**Crystals that contain fluorine: screening by band gap**

Which of 10 crystals that contain fluorine has a band gap of 5.7 eV, within 0.2 eV? To answer this, the band gap is computed for each candidate in turn, with PBEsol in GPAW. The formation energy of each candidate, known from earlier calculations, is listed in the following table.

| candidate | structure | formation energy (eV/atom) |
|---|---|---|
| MgHgHF3 | Cmcm | -1.8437 |
| SrMgF4 | P4/mmm | -3.5642 |
| ZnCu3F8 | Cmmm | -1.6460 |
| SnPbPF | Amm2 | -0.6069 |
| Rb5KF6 | C2/m | -2.6634 |
| CsKHfF6 | P3m1 | -3.4100 |
| PdF2 | P4_2/mnm | -0.9980 |
| Ti2Ag5F13 | C2/m | -2.1028 |
| SrSnF4 | R-3m | -3.0579 |
| MgFeF4 | Cmmm | -2.6512 |

The choice was guided by a trend found in earlier results for crystals that contain fluorine: where the formation energy is higher, the band gap is mostly smaller.

The search begins with ZnCu3F8, which gives 0.0 eV.

To raise the result, a candidate with a lower formation energy is selected: SrMgF4 (-3.5642 eV/atom), giving 5.7 eV.

With a value of 5.7 eV, SrMgF4 meets the target of 5.7 eV. The search required two runs.